We want the strain along [100] under uniaxial stress at which In2AsP (Pmn2_1) has a volume per atom of 27.879 Å³, to within 0.010 Å³, and we find it with PBE calculations in VASP. The possible settings are -1, -0.5, 0, +0.5 and +1 %. Runs at other values are not an option.

We start at 0 % and get 28.011 Å³. The value so far is too high. Since stretching a crystal usually gives it more volume, the next setting to try is −1 %, which gives 27.879 Å³. This is close enough to the target of 27.879 Å³, and the search stops.